Which of the crystals of space group P-4m2 has the maximum zone-centre phonon frequency without LO shift we are after?

Using PBE in Quantum ESPRESSO 7.5, we look for a crystal with a maximum zone-centre phonon frequency without LO shift of 168.08 cm⁻¹, within 20.00 cm⁻¹, among 11 crystals of space group P-4m2. The candidates are calculated one by one. The table below lists the mean nearest-neighbour distance for each candidate, taken from earlier calculations.

| candidate | mean nearest-neighbour distance (Å) |
|---|---|
| Mg2SeS | 2.51 |
| In2AsP | 2.61 |
| Ga2PN | 2.13 |
| ScTaO4 | 2.02 |
| Be2TeS | 2.24 |
| NbSiC2 | 1.97 |
| InCuTe2 | 2.68 |
| InBN2 | 1.79 |
| GaAlP2 | 2.38 |
| RbMgScN2 | 2.34 |
| InBP2 | 2.19 |

To choose the next candidate, we use a trend seen in earlier results for crystals of space group P-4m2: those with a larger mean nearest-neighbour distance mostly have a lower maximum zone-centre phonon frequency without LO shift.

Our first run is for InBN2, which gives 862.72 cm⁻¹. That is too high, so the next candidate should have a larger mean nearest-neighbour distance: InCuTe2, with 2.68 Å. It gives 169.20 cm⁻¹. That is close enough to the target of 168.08 cm⁻¹, so the search ends with this crystal after two runs.